The maximum atomic spin moment of MnCoNi3Pt3 (P-4m2) is to be brought to 2.774 μB, within 0.006 μB, by varying the biaxial strain in the (001) plane. Each run is an LDA calculation in the unnamed code. Runs are possible only at the following settings: -2.25, -1.5, -0.75 and 0 %.

The first run, at -1.5 %, gives 2.760 μB. This is too low, and one run does not show which way to go. A second run at -0.75 % gives 2.791 μB. Neither -1.5 % nor -0.75 %, which are neighbours, gives a result within the tolerance of the target, although 2.774 μB lies between their results. The best is -1.5 % at 2.760 μB. Interpolating linearly gives about -1.16 % for the target.